**Selecting among crystals with the cubic perovskite structure that contain fluorine by elastic constant C12**

Which of 9 crystals with the cubic perovskite structure that contain fluorine has an elastic constant C12 of 50.2 GPa, within 1.0 GPa? To answer this, the elastic constant C12 is calculated with PBEsol in Quantum ESPRESSO for one candidate after another. Earlier calculations give the formation energy of each candidate, as listed below.

```
candidate,formation energy (eV/atom)
BaNaF3,-3.2688
CsCdF3,-2.4521
CsPbF3,-2.5021
NaZnF3,-2.4329
LiZnF3,-2.3234
CsHfF3,-2.3878
KCdF3,-2.3986
KBaF3,-2.9160
RbZnF3,-2.5486
```

Among crystals with the cubic perovskite structure that contain fluorine, a higher formation energy has mostly gone together with a higher elastic constant C12 in earlier results, and the search uses this to choose the next candidate. The search begins with CsHfF3. Its elastic constant C12 is 42.1 GPa. The result is below the target. We therefore move to a crystal with a higher formation energy, namely LiZnF3 (−2.3234 eV/atom), which gives 50.4 GPa. That value is close enough to 50.2 GPa, so this crystal is the one sought, found after two runs.